We want the mean nearest-neighbour distance of Al4C3 (R-3m) to come to 1.979 Å, give or take 0.002 Å, by changing the biaxial strain in the (0001) plane. Each run is a calculation with SCAN in VASP. Only the following settings are available for runs: -1.5, 0, +1.5 and +3 %.

The first run, at 0 %, gives 1.958 Å. Here stretching a crystal usually moves its atoms apart. With the value so far too low, that places the next run at +3 %, and the result there is 1.979 Å. This result is close enough to the target of 1.979 Å, and we stop here after two runs.